Among 14 crystals that contain lithium, a crystal with a formation energy of -0.56 eV/atom is sought, within a tolerance of 0.07 eV/atom. Each candidate is calculated in turn, with PBE in CP2K 2026.2.

For each candidate, the mean nearest-neighbour distance is available from earlier work and is summarised here.

\begin{tabular}{lrr}
\hline
candidate & structure & mean nearest-neighbour distance (Å) \\
\hline
Li4PCl & R-3m & 2.4606 \\
Li5Sn2 & R-3m & 2.8187 \\
Li2TaNbSe6 & R-3 & 2.5905 \\
LiNbBr3 & P6\_3/mmc & 2.5511 \\
Li3Bi & Fm-3m & 2.9373 \\
LiScS2 & R-3m & 2.6054 \\
Li18Si3Ge5 & P3m1 & 2.5697 \\
LiTa2CuO6 & R3 & 1.9618 \\
Li3Al2Bi2 & C2/m & 2.8473 \\
LiBS2 & I-42d & 2.0677 \\
LiInSe & P4/mmm & 2.6915 \\
LiYTeO & P3m1 & 2.1911 \\
LiCd2Ru & Heusler & 2.8196 \\
LiCoO2 & R-3m & 1.9834 \\
\hline
\end{tabular}

Earlier results for crystals that contain lithium show that those with a larger mean nearest-neighbour distance mostly have a higher formation energy. This trend guides the choice of candidates here. First, LiScS2 was calculated, giving -1.83 eV/atom. Too low. Following the rule of thumb, Li3Bi was chosen next for its larger mean nearest-neighbour distance of 2.9373 Å, and it gave -0.53 eV/atom. With a result of -0.53 eV/atom, Li3Bi lies within the tolerance. In total, two runs were needed.